On the pressure required for a given band gap in Zn5Se2S3 (R3m)

The aim is to find the pressure at which Zn5Se2S3 (R3m) has a band gap of 1.583 eV, to within 0.009 eV. Calculations were carried out with PBEsol in Quantum ESPRESSO 7.5. The setting may take the values 0, 1, 2 and 3 GPa and no others.

The first run, at 0 GPa, gives 1.471 eV. The value from the first run, taken at an end of the range, was too low. Since the search cannot go further in that direction, it proceeds to 2 GPa, where the value is 1.567 eV. Since the last change was in the correct direction but insufficient, 3 GPa is tried next and yields 1.612 eV. The search ends without a setting that satisfies the tolerance. The target, 1.583 eV, falls between the results for the adjacent settings 2 GPa and 3 GPa. Of these, 2 GPa comes closest, giving 1.567 eV. Interpolating linearly, the target would be reached at approximately 2.4 GPa.